We are looking for a crystal among 12 films that contain ruthenium with a net spin moment per atom of 0.5 μB, give or take 0.1 μB. Each candidate is calculated in turn with PBEsol in GPAW 26.7.0. For each candidate, the density of states near the Fermi level is already known from earlier calculations:

| candidate | crystal structure | film | DOS within 0.2 eV of the Fermi level (states/eV per atom) |
|---|---|---|---|
| FeNi2Ru(001) | – | 9 Å, Ru at the surface | 1.286 |
| CrRu2Si(110) | Heusler | 8.3 Å | 0.945 |
| AlCoRu(001) | Cmcm | 8.5 Å | 1.143 |
| V2FeRu(110) | P4/mmm | 4.1 Å | 0.880 |
| Fe7Ru2(111) | – | 7 Å, Ru at the surface | 1.385 |
| CoNi2Cu2Ru(100) | – | 12 Å, Ru at the surface | 0.997 |
| FeRu2Sn(110) | Heusler | 4.3 Å | 1.425 |
| Fe2Ni3Ru(110) | – | 10 Å, Ru at the surface | 1.187 |
| Co3Ni2Ru(110) | Pmmm | 4.1 Å | 1.514 |
| TiTaCoRu(110) | P4mm | 4.3 Å | 0.683 |
| PdPt3Ru(100) | – | 8 Å, Ru at the surface | 1.554 |
| Ru3W3S2O10(100) | – | 10 Å, S at the surface | 0.380 |

To choose among the candidates, we lean on earlier results for films that contain ruthenium. In those, a higher density of states near the Fermi level mostly came with a larger net spin moment per atom. We start with FeNi2Ru(001), which gives 1.1 μB. The result is above the target, so we move to a lower density of states near the Fermi level and try V2FeRu(110), at 0.880 states/eV per atom. It gives 0.0 μB. A linear estimate based on the last two results lands at a density of states near the Fermi level of about 1.065 states/eV per atom. The nearest remaining candidate, CoNi2Cu2Ru(100) (0.997 states/eV per atom), gives 0.5 μB. So this crystal matches within the tolerance, and the search stops here.